We search 14 crystals that contain beryllium for one with a formation energy of −2.112 eV/atom to within 0.090 eV/atom. Candidates are calculated one after another using PBEsol in Quantum ESPRESSO. Values of the volume per atom are already available for all candidates from earlier calculations and are summarized in the following table.

\begin{tabular}{lrr}
\hline
candidate & structure & volume per atom (Å³) \\
\hline
Na2Be3S4 & P-6m2 & 19.9 \\
Be3NF3 & Pm-3m & 6.9 \\
Na2BeSiO4 & Pc & 10.8 \\
CaBe2N2 & P-3m1 & 9.0 \\
Be4GaRe & F-43m & 9.8 \\
BeO & wurtzite & 6.9 \\
Be2Cd3Se4S & I-4m2 & 22.5 \\
BeS & NiAs type & 12.0 \\
MgBe3O4 & Pm & 8.0 \\
Be2SeS & P-4m2 & 15.5 \\
Be3CdO4 & Pm & 9.5 \\
ZnBePbSe3 & P3m1 & 24.3 \\
Zn3BeSeS3 & R3m & 18.7 \\
Be5Pt & F-43m & 8.7 \\
\hline
\end{tabular}

The choice of the next candidate follows a tendency seen in earlier results for crystals that contain beryllium, where a larger volume per atom mostly goes with a higher formation energy.

We start with Be5Pt, which gives −0.478 eV/atom. With the result above the target, we continue with Be3NF3, whose volume per atom is smaller at 6.9 Å³. It gives −2.151 eV/atom. This crystal is therefore the one that was sought, and the search ends after two runs.